We search 11 films that contain phosphorus for an ionisation energy of 5.45 eV, allowing a tolerance of 0.04 eV. Each candidate is treated individually with the unnamed plane-wave code at the PBEsol level.

The band gap of each candidate, known from earlier calculations, is listed below.

\begin{tabular}{lrrr}
\hline
candidate & crystal structure & film & band gap (eV) \\
\hline
Al2InAs2P(100) & I-4m2 & 8.1 Å & 0.9 \\
Sr2ZnAsP(110) & Cmc2\_1 & 12.2 Å & 0.7 \\
Ga2InAsP2(010) & Imm2 & 12.0 Å & 0.6 \\
Ga2PN(11-20) & P3m1 & 3.5 Å & 2.3 \\
Sc5Al5In10P4N16(010) & – & 8 Å, P at the surface & 1.2 \\
AlIn2P3(11-20) & P3m1 & 6.1 Å & 0.6 \\
Ga5SbAs2P2(100) & Imm2 & 4.0 Å & 0.8 \\
AlGaAsP(010) & Cm & 17.7 Å & 0.9 \\
Ga5AsP4(11-20) & R3m & 5.8 Å & 0.3 \\
Al2GaAsP2(010) & Imm2 & 7.8 Å & 1.1 \\
InHgPSe(11-20) & R3m & 8.4 Å & 1.0 \\
\hline
\end{tabular}

Within films that contain phosphorus, a larger band gap has mostly been found together with a higher ionisation energy in previous results, and this observation informs which candidate is examined next.

The first candidate is Ga2PN(11-20), with a calculated ionisation energy of 5.54 eV. With the result too high, Sc5Al5In10P4N16(010) is selected for its smaller band gap (1.2 eV). Its calculated value is 5.60 eV. For Sc5Al5In10P4N16(010), the value departed from the target against expectation, so the band gap alone does not determine the outcome. The search proceeds nonetheless. With the result too high, Al2GaAsP2(010) is selected for its smaller band gap (1.1 eV). Its calculated value is 5.45 eV. This identifies the crystal sought, and no further candidates need to be examined.